## Tuning the lattice parameter b of SbSeI (Pnma) by share of Se replaced by S

This section asks which share of Se replaced by S gives SbSeI (Pnma) a lattice parameter b of 4.1423 Å, within 0.0030 Å, and answers it with PET-MAD-S 1.6+D3(BJ) calculations in UPET. Calculations can be done at 0, 25, 50, 75 and 100 % and at no other setting.

A first calculation at 50 % yields 4.1132 Å.

With the value too low and the direction unknown after one run, the next run is at 100 %. It yields 4.0884 Å.

Since the last step moved away from the target, the next run is at 25 %, on the opposite side, and yields 4.1273 Å.

Moving in the same direction, since the last step did not go far enough, the next run at 0 % yields 4.1415 Å.

With 4.1415 Å at 0 %, the target of 4.1423 Å is met after four runs.

The following table gives each of these runs in order of execution.

```
share replaced (%)   b (Å)
50                  4.1132
100                 4.0884
25                  4.1273
0                   4.1415
```